The task is to find a crystal with a longitudinal speed of sound of 3.0 km/s among 11 crystals of space group P4/mmm that contain lead. A result within 0.1 km/s counts. We run PBEsol in Quantum ESPRESSO 7.5, one candidate at a time.

To guide the choice, we use the mean atomic mass. It is known for all candidates, as listed below.

| candidate | mean atomic mass (u) |
|---|---|
| CaPbTe2 | 125.62 |
| Mg4GePb | 62.84 |
| Pb2TeSe | 155.24 |
| LaSnPb2 | 168.00 |
| Pb2SeS | 131.36 |
| LaPd2Pb | 139.74 |
| CaPbF4 | 53.88 |
| Pb2SbF | 138.79 |
| CaPbSe2 | 101.31 |
| TaAlPb2O6 | 71.83 |
| Mg4SiPb | 55.42 |

Here a rule from crystals of space group P4/mmm that contain lead helps. As the mean atomic mass goes up, the longitudinal speed of sound mostly goes down in these crystals. We choose accordingly.

Candidate one is Pb2SeS, with a result of 3.5 km/s. Above the target, so the next candidate should have a higher mean atomic mass. Pb2TeSe, at 155.24 u, gives 3.2 km/s. Too high, so the next pick has a higher mean atomic mass. That is LaSnPb2, at 168.00 u, and it comes out at 3.1 km/s. So this is the crystal that matches the target of 3.0 km/s. The search ends.